Which of the 8 films that contain indium has an electron affinity of 4.076 eV, to within 0.030 eV? Calculations with RPBE in SIESTA answer this, taking one candidate at a time. The atomic positions and cell shapes come from an earlier relaxation with PBE. For each candidate, the band gap is available from earlier calculations. The values are these:

| candidate | crystal structure | film | band gap (eV) |
|---|---|---|---|
| In5AsP4(100) | Imm2 | 4.2 Å | 1.93 |
| GaInN2(110) | I-42d | 6.8 Å | 0.91 |
| InN(10-10) | wurtzite | 9.3 Å | 0.49 |
| In5As2P2N(11-20) | R3m | 4.2 Å | 1.70 |
| In2SbAs(11-20) | R3m | 6.8 Å | 0.48 |
| AlIn4As5(11-20) | R3m | 6.5 Å | 0.61 |
| Ga2InAs3(100) | I-4m2 | 10.4 Å | 0.88 |
| Ga2In3As2P3(100) | Imm2 | 4.1 Å | 1.38 |

The choice is guided by earlier results for films that contain indium, in which a larger band gap was mostly accompanied by a smaller electron affinity.

Calculation begins with In5AsP4(100), which gives 3.212 eV.

Since the value lies below the target, Ga2InAs3(100) is chosen for its smaller band gap of 0.88 eV. It yields 3.771 eV.

The result falls short of the target. The next candidate has a smaller band gap: In2SbAs(11-20) (0.48 eV), giving 4.093 eV.

This crystal is the one sought, and the search ends after three runs.